Using PBEsol in Quantum ESPRESSO, we determine at which biaxial strain in the (0001) plane the density of Al4InN5 (R-3m) comes to 5.348 g/cm³, within 0.010 g/cm³. Calculations are available only at the following settings: -2.25, -1.5, -0.75 and 0 %.

A first calculation at 0 % yields 5.322 g/cm³. The value so far is too low. Since stretching a crystal usually lowers its density, the next setting to try is −1.5 %, which gives 5.465 g/cm³.

Since the target falls between the values at −1.5 % and 0 %, we try −0.75 %, which lies between them, and obtain 5.393 g/cm³. Here the target falls in a gap. The results for the neighbouring settings −0.75 % and 0 % lie on either side of 5.348 g/cm³, and neither is within the tolerance. The nearest is 0 %, which gives 5.322 g/cm³. A linear estimate between the two places the target at roughly −0.27 %.